Which strain along [11-20] under uniaxial stress gives Ge2Sb2Te5 (P-3m1) the wanted band gap

Which strain along [11-20] under uniaxial stress puts the band gap of Ge2Sb2Te5 (P-3m1) at 0.165 eV, allowing 0.005 eV either way? Runs with rev-vdW-DF2 in VASP provide the answer. Runs were possible at a fixed set of values, namely 0, +1, +2 and +3 %.

We start at 0 %. The result is 0.258 eV. The first run sat at one end of the range of settings, and its result came out too high. That leaves settings on one side only. The next run, at +1 %, gives 0.216 eV. A straight line through the last two runs reaches the target at about +2.2 %. The nearest available setting is +2 %, which gives 0.182 eV.

The last step went the right way, but not far enough. The next run goes further, to +3 %, and gives 0.163 eV. The value falls within the tolerance. With four runs, the search is complete. By interpolation, the value would hit 0.165 eV exactly at roughly +2.89 %.